The task is to find, among 10 crystals that contain mercury, a crystal whose band gap lies within 0.040 eV of 1.952 eV. Candidates are calculated one after the other with PBE in Quantum ESPRESSO. Structural relaxation had been done earlier, with PBEsol.

The candidates are listed below together with their known mean atomic masses.

```
candidate          mean atomic mass (u)
Zn6CdHgS8 (P3m1)                   60.1
CdHgS2 (P3m1)                      94.3
ZnHgS2 (P3m1)                      82.5
Hg2PbP2 (Cmcm)                    134.1
Cd4HgSe5 (I-4)                    104.5
Hg8Te6SeS (Amm2)                  155.1
Cd2HgF6 (C2/c)                     59.9
CdHg2Te3 (Imm2)                   149.4
LiAl2Hg2 (P4/nmm)                  92.4
Hg10TeSe8S (Cm)                   139.9
```

Since earlier results for crystals that contain mercury show that those with a higher mean atomic mass mostly have a smaller band gap, the mean atomic mass of each candidate offered a guide to where its band gap would lie. CdHgS2 is calculated first. Its band gap is 0.267 eV. The result lies below the target. The next candidate therefore has a lower mean atomic mass: Zn6CdHgS8, at 60.1 u, which gives 0.900 eV. With the value too low, a candidate with a lower mean atomic mass follows. Cd2HgF6, whose mean atomic mass is 59.9 u, gives 1.979 eV. With this, the search has found the crystal it was looking for after three runs.